Screening crystals that contain bismuth for a target volume per atom

We look among 11 crystals that contain bismuth for one with a volume per atom of 31.76 Å³, within 0.40 Å³. The candidates are calculated one after the other with PBE+D3(BJ), using VASP.

The candidates, with their known mean atomic mass, are listed in the following table.

```
candidate,structure,mean atomic mass (u)
BiSCl,Pnma,92.2
Bi2Sb2Te5Se,C2/m,137.8
InBiSb4Te9,Cm,130.6
PrBiTe2Cl2,P4mm,112.7
ZnHgBiI,P3m1,150.5
BiTe,P6_3/mmc,168.3
Bi4Te3Se2S,Pm,140.9
Bi3SbTe3S3,Cm,122.8
Bi4Se3S3,P2/m,116.9
BiSbSe2I2,Pmn2_1,123.7
BiSb2S3,P3m1,91.4
```

For crystals that contain bismuth, previous results indicate that the volume per atom is mostly larger where the mean atomic mass is higher. The search makes use of this when choosing the next crystal.

We start with PrBiTe2Cl2. Its volume per atom is 27.35 Å³. As the result lies below the target, the next choice is Bi2Sb2Te5Se, with a higher mean atomic mass of 137.8 u. It gives 31.74 Å³. That matches the target, 31.76 Å³, and the search ends here.